For KYMgN2 (P-4m2), the lattice parameter c depends on pressure. The aim is a value of 5.88 Å, within 0.02 Å. The calculations are done with LDA in CP2K 2026.2. The settings at which a calculation may be performed are restricted to 0, 1, 2, 3 and 4 GPa.

The search begins at 3 GPa. There the value is 5.95 Å.

So far the result was too high. It is known that pressure usually shortens the lattice parameters. That pointed to 4 GPa as the next setting. The run gave 5.89 Å. The value is close enough to the target. No further runs are needed.